The aim is to find the strain along [0001] under uniaxial stress at which Si2SnPbC2 (P3m1) has a mean nearest-neighbour distance of 2.1238 Å, within 0.0007 Å. Each run is a rev-vdW-DF2 calculation in VASP 6.6.1. Only -3.6, -2.4, -1.2 and 0 % are possible as settings for the runs.

The first setting is 0 %, and it gives 2.1261 Å.

The current result is too high, and stretching a crystal usually moves its atoms apart. The search therefore continues with -1.2 %, which gives 2.1235 Å. That lies within the tolerance around the target of 2.1238 Å. The search stops here.